# Tuning the band gap of Mg4Te3Se (Cm) by varying the thickness of a film with (010) faces

For Mg4Te3Se (Cm), a band gap of 2.91 eV is wanted, with a tolerance of 0.02 eV. The thickness of a film with (010) faces is changed from run to run, and the band gap is calculated each time with PBE in VASP. The choice of settings is limited, since a run can be set up only at 4.5, 6.8, 9 and 11.3 Å.

A value of 2.56 eV is found in the first run, which is made at 6.8 Å. The result is too low, but with only one run it is not known which way the setting should be changed. A second run is therefore made at 9 Å, and 2.54 eV is obtained. Since the last step went the wrong way, a setting on the other side is tried next: 4.5 Å. This gives 2.91 eV. The result is close enough to the target, 2.91 eV, and no further runs are needed. In total, three runs were made.

The runs are collected in the following table in the order in which they were carried out.

| thickness (Å) | band gap (eV) |
|---|---|
| 6.8 | 2.56 |
| 9 | 2.54 |
| 4.5 | 2.91 |